**Finding the pressure at which BaPbH6 (R-3m) attains a chosen mean nearest-neighbour distance**

At what pressure does BaPbH6 (R-3m) reach a mean nearest-neighbour distance of 1.985 Å, within 0.004 Å? I addressed this with a series of PBEsol calculations in GPAW 26.7.0. Calculations can be carried out only at the following settings: 0, 4, 8, 12 and 16 GPa.

The initial calculation at 16 GPa resulted in 1.953 Å. Given that pressure usually brings the atoms closer together, and that the value so far was too low, the appropriate next setting was 8 GPa. At this setting I found 1.986 Å. This is close enough to 1.985 Å to fall within the tolerance, so no further runs were needed. From the runs performed, I estimate that exactly 1.985 Å corresponds to about 8.24 GPa.